I searched 11 crystals that contain gold for a density of 12.895 g/cm³, with a tolerance of 0.200 g/cm³, calculating one candidate at a time with PBEsol in VASP. These are the candidates and their mean atomic mass, which I already had.

```
candidate       structure  mean atomic mass (u)
GdAl3Au              I4mm                    87
Co3Au3Sn2            Amm2                   126
Cs5RbAu2Ge8            Pm                   108
LiAuB2C2            P-3m1                    42
AuSbO2               P3m1                    88
InAg2Au             P-6m2                   132
Na2AgAuTeSe          Pmm2                    93
Au2C3I               R-3m                    93
ScAuSi       half-Heusler                    90
In3Ag5Au4            P3m1                   139
ZrCdAu6S6              R3                   113
```

I chose the next candidate using a trend from earlier results: for crystals that contain gold, a higher mean atomic mass mostly means a higher density. First I calculated Na2AgAuTeSe and got 6.744 g/cm³. To bring the value up, In3Ag5Au4 is chosen for its higher mean atomic mass (139 u). Result: 12.933 g/cm³. So this is the crystal I was looking for.